Selecting among point defects in crystals that contain sulfur by substitution energy

The search covers 8 point defects in crystals that contain sulfur for a substitution energy of 4.47 eV ± 0.20 eV. Each candidate is calculated separately with optB88-vdW in CP2K.

Earlier calculations provide the following changes in volume per atom for the candidates.

```json
[
  {"candidate": "TaMoS4", "crystal structure": "P-6m2", "defect": "As-doped, cell of 24 atoms", "change in volume (%)": 0.544},
  {"candidate": "WTeS", "crystal structure": "P-3m1", "defect": "As-doped, −2.25% biaxial strain in the (0001) plane, cell of 24 atoms", "change in volume (%)": -1.523},
  {"candidate": "NbWTe2S2", "crystal structure": "P-6m2", "defect": "In-doped, cell of 24 atoms", "change in volume (%)": 4.146},
  {"candidate": "Nb2WMoS8", "crystal structure": "Pmm2", "defect": "Ta-doped, cell of 24 atoms", "change in volume (%)": 0.058},
  {"candidate": "Hf2SeS3", "crystal structure": "P3m1", "defect": "In-doped, cell of 24 atoms", "change in volume (%)": 0.062},
  {"candidate": "TiS2", "crystal structure": "I4_1/amd", "defect": "Sb-doped, cell of 24 atoms", "change in volume (%)": 4.407},
  {"candidate": "HfSnS4", "crystal structure": "P2/m", "defect": "Nb-doped, +1.5% biaxial strain in the (100) plane, cell of 24 atoms", "change in volume (%)": -0.053},
  {"candidate": "HfWTe3S", "crystal structure": "P3m1", "defect": "In-doped, cell of 24 atoms", "change in volume (%)": 1.019}
]
```

Among point defects in crystals that contain sulfur, a larger change in volume per atom has mostly gone with a higher substitution energy in earlier results. The search uses this to choose candidates.

First run: In-doped NbWTe2S2, giving 2.75 eV. The result is below target. Next is Sb-doped TiS2, with a larger change in volume per atom of 4.407 %, giving 4.36 eV. This is close enough to 4.47 eV. The crystal sought has been found after two runs.